Here we look for a crystal among 14 crystals of space group Fm-3m with a mean nearest-neighbour distance of 3.02 Å, within 0.04 Å, calculating the mean nearest-neighbour distance with PBE in Quantum ESPRESSO candidate by candidate.

To guide the choice, the mean atomic mass is known for all candidates:

```
candidate   mean atomic mass (u)
Cs2YAuCl6                  76.44
K2PtI6                    114.96
HfZnF6                     44.73
Cs2LiInBr6                 86.70
Co21Pt2B6                  58.37
Ca3In                      58.76
K2NaAlF6                   24.22
Sr2AlSbO6                  42.00
Cs2SnI6                   127.33
Cs2TeCl6                   67.35
Rb2SnI6                   116.78
Cs2LiLaCl6                 62.44
Ba2NbBiO6                  67.25
Ba2NbAlO6                  49.05
```

Among crystals of space group Fm-3m, a higher mean atomic mass has mostly gone with a larger mean nearest-neighbour distance in earlier results. That is a useful guide for picking the next candidate.

The first crystal calculated is HfZnF6. Its mean nearest-neighbour distance is 2.01 Å.

That is below the target. Next comes K2PtI6, with a higher mean atomic mass of 114.96 u, and it gives 3.00 Å.

The result falls within the tolerance, so this crystal is the answer and no more candidates need checking.